# The biaxial strain in the (001) plane at which YSe (rock salt) reaches a target Fermi velocity

For YSe (rock salt), we search for the biaxial strain in the (001) plane that gives a Fermi velocity of 8.65 ×10⁵ m/s within 0.03 ×10⁵ m/s. The calculations use PBEsol in VASP. Calculations are possible at -2.4, -1.2, 0, +1.2 and +2.4 % and at no intermediate or further settings.

At -2.4 %, the first run yields 8.77 ×10⁵ m/s. A first result above the target at the outermost setting leaves only one direction open. The search therefore turns to 0 % and finds 8.50 ×10⁵ m/s.

A straight line through the two latest results crosses the target near -1.3 %. We therefore calculate at -1.2 %, the nearest setting, and get 8.64 ×10⁵ m/s. The result meets the target within the tolerance, and the search stops after three runs.